To find which of 10 point defects in crystals that contain silicon comes within 0.100 eV of a substitution energy of 1.138 eV, I ran r2SCAN in VASP for one candidate at a time. Below is the distance to the site's neighbours of each candidate, taken from earlier calculations.

```
candidate	crystal structure	defect	mean distance to neighbours (Å)
W2MoSi6	C222	Nb-doped, cell of 36 atoms	2.63
SrAg2Si2	I4/mmm	Y-doped, cell of 25 atoms	3.32
SiGe	I2_12_12_1	Sb-doped, cell of 32 atoms	2.60
SiC	P6_3mc	Bi-doped, cell of 32 atoms	2.17
Si2Sn	I-4m2	Al-doped, cell of 30 atoms	2.45
Si3N4	P6_3/m	O-doped, cell of 28 atoms	1.81
WSi2	I4/mmm	Be-doped, cell of 27 atoms	2.59
Ti3TaSi4	Pmmm	W-doped, cell of 32 atoms	2.77
Si3Ge3N8	Pm	O-doped, cell of 28 atoms	1.85
NiSi2	fluorite	Ta-doped, cell of 24 atoms	2.52
```

Earlier results for point defects in crystals that contain silicon show that those with a larger distance to the site's neighbours mostly have a lower substitution energy. I used this to choose the candidates. I started with Bi-doped SiC. Its substitution energy comes out as 7.023 eV. That is too high, so the next candidate has a larger distance to the site's neighbours: Y-doped SrAg2Si2, at 3.32 Å. It gives −0.497 eV. Since the value is too low, the next choice is W-doped Ti3TaSi4, whose distance to the site's neighbours is smaller at 2.77 Å. The result is 1.121 eV. This is the crystal in question. The search is finished after three runs.